A sequence of runs with rev-vdW-DF2 in VASP 6.6.1 is carried out to identify the strain along [1-100] under uniaxial stress at which the mean nearest-neighbour distance of Sc2Ge2Te5 (P-3m1) equals 2.9169 Å within 0.0002 Å. The settings considered here are restricted to -1, -0.5, 0, +0.5 and +1 %.

A first calculation at +0.5 % gives 2.9173 Å. It is known that stretching a crystal usually moves its atoms apart. With the current value too high, the calculation was therefore repeated at -0.5 %, which yielded 2.9126 Å.

The target lies between the results at -0.5 % and +0.5 %, so 0 % is tried next, giving 2.9164 Å. None of the available settings reproduces 2.9169 Å within the tolerance. It lies between the values for the adjacent settings 0 % and +0.5 %, of which +0.5 % is the closer, with 2.9173 Å. A straight line through both results reaches the target at approximately +0.28 %.